Finding the uniaxial strain along x that gives LiNbO3 (R3c) a chosen volume per atom

The goal is a volume per atom of 10.60 Å³ for LiNbO3 (R3c), with a tolerance of 0.02 Å³. We vary the uniaxial strain along x and calculate each case with PBEsol in the unnamed code. The available settings are limited to 0, +0.75, +1.5, +2.25 and +3 %. Other settings cannot be computed.

The search begins at 0 %, and this run gives 10.52 Å³.

Here the result is too low. Since stretching a crystal usually gives it more volume, we can tell where to look rather than guess. The next run uses +0.75 %, and it yields 10.60 Å³. This meets the target of 10.60 Å³ within the tolerance. The search took two runs.